The question is at which share of O replaced by Cl the gap between filled and empty levels of CaMo2PbO8 (I-4) reaches 3.043 eV, within 0.100 eV. Calculations with r2SCAN in the unnamed plane-wave code are used to answer it. No settings other than 0, 3.12, 6.25 and 12.5 % can be run.

The first setting tried is 3.12 %. It gives 0.988 eV.

The result lies below the target. A single run gives no direction, so the next run is at 0 %. This yields 3.064 eV.

This result is within the tolerance. No further run is needed.

An interpolation between the runs places the exact value of 3.043 eV near 0.03 %.